## Tuning the band gap of Bi2Te3 (single layer) through the biaxial strain in its plane

The aim is to find the biaxial strain in its plane at which the band gap of Bi2Te3 (single layer) equals 1.120 eV to within 0.008 eV. I use MS2 calculations carried out with GPAW. The geometries come from an earlier relaxation with PBEsol, not from the method used for the properties. Only the settings -1, -0.5, 0, +0.5 and +1 % could be computed, so the answer has to be chosen from among them.

I start at 0 % and obtain 1.077 eV. The value lies below the target. With only one point I cannot tell the direction, so I try -1 % next and obtain 1.139 eV. Drawing a straight line through the two most recent results, I place the target at about -0.69 %. The calculation at -0.5 %, the closest setting available, yields 1.120 eV. This matches the target of 1.120 eV within the tolerance, so I stopped the search after three runs.